The aim is to find which of 12 point defects in crystals that contain oxygen has a change in volume per atom of 2.8 %, to within 0.7 %. The change in volume per atom is calculated for one candidate at a time with WC in Quantum ESPRESSO.

The candidates and their distance to the site's neighbours, as obtained in earlier calculations, are tabulated below.

| candidate | crystal structure | defect | mean distance to neighbours (Å) |
|---|---|---|---|
| GaInO3 | P6_3/mmc | 25% Ge | 1.950 |
| LiNbO3 | R3c | 25% Cu | 2.389 |
| GeO2 | rutile | 25% F | 2.217 |
| MgSiO3 | Imm2 | 25% Al | 1.889 |
| MgAlGaO4 | R3m | 25% N | 2.039 |
| Ba2PbO4 | I4/mmm | 25% Cl | 2.606 |
| BaZrO3 | cubic perovskite | 16.7% P | 2.602 |
| SrTiO3 | cubic perovskite | Ni-doped, cell of 40 atoms | 1.897 |
| KLaTi2O6 | P4/mmm | 16.7% N | 2.017 |
| LaAlO3 | R-3c | 25% Ni | 1.937 |
| BaSrTi2O6 | Amm2 | 16.7% P | 2.517 |
| SiO2 | P4_12_12 | 25% Fe | 1.773 |

The choice is guided by earlier results for point defects in crystals that contain oxygen, in which a larger distance to the site's neighbours usually accompanies a larger change in volume per atom.

1. Starting with GaInO3 with 25% Ge gives a change in volume per atom of 1.7 %.
2. The result lies below the target. The next choice, KLaTi2O6 with 16.7% N, has a larger distance to the site's neighbours of 2.017 Å and gives 1.8 %.
3. Since the result is below the target, MgAlGaO4 with 25% N is chosen next for its larger distance to the site's neighbours of 2.039 Å. Its result is 3.4 %.

That matches the target of 2.8 % to within tolerance, so this crystal is the one sought, found after three runs.